Using PET-MAD-S 1.6 in UPET, the volume per atom of AgF (rock salt) is calculated at several values of the share of Ag replaced by Na until it comes to 14.9 Å³, within 0.1 Å³. The calculations are limited to 0, 25, 50, 75 and 100 %, and no other settings are possible.

We start at 50 % and obtain 14.0 Å³. The result lies below the target. To find the direction, a second point is calculated at 25 %. It gives 14.6 Å³. The direction was right but the step too small. A run at 0 % gives 14.9 Å³. This is within the tolerance, so the search stops here.